The aim is to find, among 14 crystals that contain tantalum, one with a formation energy of 0.219 eV/atom, within 0.050 eV/atom. Candidates are calculated one by one with r2SCAN+SOC in the unnamed plane-wave code.

Earlier calculations give the mean nearest-neighbour distance of each candidate:

```
candidate	structure	mean nearest-neighbour distance (Å)
Ta2V	I4/mmm	2.730
TaNb5	F-43m	2.858
TaIr3	Cu3Au type	2.756
Ta2Nb2CN	P3m1	2.179
Ta2W3C5	P-6m2	2.205
Ti3TaAl2N2	P3m1	2.273
TiTaVAl5	P4/mmm	2.735
HfTaVN3	P-6	2.098
HfTaSi	Fmmm	2.653
TaNb6	I4/mmm	2.858
HfTa	Cmmm	2.936
Ti2TaPd3Ge3	Amm2	2.550
Ta8W	I4/mmm	2.819
Ta3Mo3C4N2	P2	2.201
```

Within crystals that contain tantalum, earlier results indicate that the formation energy is mostly higher where the mean nearest-neighbour distance is larger. This guides which candidate comes next.

The first candidate is HfTaVN3, with a formation energy of -1.268 eV/atom. Below the target. Next is HfTa, whose mean nearest-neighbour distance is larger at 2.936 Å, giving 0.186 eV/atom. HfTa meets the target with 0.186 eV/atom, after two runs.